**How the thickness of a film with (110) faces controls the density of states near the Fermi level of Al2CuIr (Cmme)**

We want the thickness of a film with (110) faces at which Al2CuIr (Cmme) has a density of states near the Fermi level of 0.59 states/eV per atom, give or take 0.01 states/eV per atom. To find it we run rev-vdW-DF2 calculations with CP2K 2026.2. Before any of this, the structures had been relaxed with a different method, PBE. What we have to work with is a fixed set of settings, namely 4.3, 6.5, 8.7 and 10.8 Å.

The first run is at 10.8 Å, and it comes out at 0.31 states/eV per atom. An extreme setting was tried first, and its value is too low. The search therefore moves to the remaining side, starting with 8.7 Å, which yields 0.38 states/eV per atom.

That moved the right way but not far enough, so we go further, to 6.5 Å, and get 0.50 states/eV per atom. The last step helped but fell short, so the next run is at 4.3 Å, further along. It gives 0.59 states/eV per atom. That is close enough, and with four runs made the search is finished.

Here are all of those runs again, listed in the order we did them.

```
thickness (Å),DOS within 0.2 eV of the Fermi level (states/eV per atom)
10.8,0.31
8.7,0.38
6.5,0.50
4.3,0.59
```